Finding a crystal with the required effective electron mass among crystals of space group R3m

Problem: which of the 8 crystals of space group R3m has an effective electron mass of 0.697 mₑ, to within 0.005 mₑ? The effective electron mass is calculated with PBE+D3 in GPAW, one candidate at a time. The following table lists the band gap for each candidate, taken from earlier calculations.

```
candidate    band gap (eV)
Zn2TeS                0.36
MgGa3InCdO8           1.85
Mg2TeS                1.54
ZnSiN2                0.66
KBrO3                 3.56
GaSe                  0.72
CsGeBr3               1.00
GaInSeS               0.71
```

Earlier results suggest that, for crystals of space group R3m, a larger band gap usually comes with a larger effective electron mass, so we choose accordingly.

We begin with CsGeBr3, which gives 0.195 mₑ. Since the value falls short of the target, we choose a larger band gap: MgGa3InCdO8 (1.85 eV), which gives 0.221 mₑ. Too low. We therefore take KBrO3, whose band gap is larger (3.56 eV), and obtain 0.694 mₑ. This is the crystal we were looking for, so the search ends here.